## Si (diamond): solving for the thickness of a hydrogen-capped film with (001) faces at a given minimum direct gap

Question: at which thickness of a hydrogen-capped film with (001) faces does the minimum direct gap of Si (diamond) reach 2.0 eV, within 0.1 eV? We answer it with calculations using vdW-DF-cx in SIESTA 5.4.2. The crystal structures were relaxed beforehand with PBE, a different method from the one used here. The available settings are 5.5, 8.2, 10.9 and 13.7 Å. There are no runs at any other setting.

The first run is at 10.9 Å and gives 1.2 eV.

That is too low, and one run does not tell us which way to go. So a second run at 5.5 Å: it gives 2.0 eV. That is close enough to 2.0 eV, within the tolerance, so the search ends after two runs.